The aim is a mean nearest-neighbour distance of 2.55 Å, within 0.03 Å, among 12 crystals that contain antimony. Each candidate gets its own MACE-MPA-0 calculation in MACE.

Below, each candidate with its mean atomic mass, which is known beforehand.

| candidate | structure | mean atomic mass (u) |
|---|---|---|
| Ba2Au3Sb3O8 | R32 | 84.9 |
| InFeCo4NiSb | R3m | 73.4 |
| AlIn3Sb3N | P3m1 | 93.8 |
| GaSb | zinc blende | 95.7 |
| CuSbTe2O8 | Pm | 47.4 |
| PtSb | NiAs type | 158.4 |
| AlSb2P3 | P-6m2 | 60.6 |
| Zn2GaNiSb2 | P-4m2 | 83.8 |
| In6Sb3As2P | Cm | 102.9 |
| AlGa2InSb4 | Pmm2 | 96.0 |
| MgGa2Sb2 | R-3m | 81.5 |
| Ca2TaSbO6 | I4/m | 47.9 |

Among crystals that contain antimony, a higher mean atomic mass has mostly gone with a larger mean nearest-neighbour distance in earlier results, so the choice is made with that in mind.

The search starts with AlGa2InSb4, whose mean nearest-neighbour distance comes out at 2.70 Å.

Above target, so the next pick is Zn2GaNiSb2, whose mean atomic mass, 83.8 u, is lower. Result: 2.63 Å.

The two most recent results, joined by a straight line, point to a mean atomic mass of roughly 69.9 u. InFeCo4NiSb, with 73.4 u, is the nearest remaining candidate, and its calculation gave 2.53 Å.

This is the crystal we were looking for, so the search stops here.